**Biaxial strain in the (110) plane and the density of ZnAg2SnS4 (I-42m)**

We look for the biaxial strain in the (110) plane that brings the density of ZnAg2SnS4 (I-42m) to 4.849 g/cm³ (tolerance 0.007 g/cm³), calculating with PBEsol in VASP. Only the settings -1.5, -0.75, 0, +0.75 and +1.5 % are available for runs.

Starting at 0 %, the result is 4.927 g/cm³.

The current result is too high, and stretching a crystal usually lowers its density. The search therefore moves to +0.75 % and obtains 4.891 g/cm³.

The last two runs, joined by a straight line, point to about +1.63 %. The closest setting we can use is +1.5 %, giving 4.853 g/cm³.

This is within the tolerance, so the search ends.

The table below lists all runs described above, in the order in which they were made.

```
strain (%)  density (g/cm³)
0                     4.927
0.75                  4.891
1.5                   4.853
```